At which biaxial strain in its plane the mean nearest-neighbour distance of InSe (single layer) reaches 2.703 Å, within 0.002 Å, is determined below by a series of PBE calculations in VASP. The available runs are restricted to the settings 0, +1, +2 and +3 %.

The first run, at 0 %, gives 2.682 Å. It is known that stretching a crystal usually moves its atoms apart. With the present value too low, the appropriate next setting is +1 %, and it gives 2.692 Å.

From the last two runs, a linear estimate puts the target at approximately +2.1 %. The next run is therefore at +2 %, the nearest setting available, and gives 2.702 Å. With this result the target of 2.703 Å is met within the tolerance, and the search ends.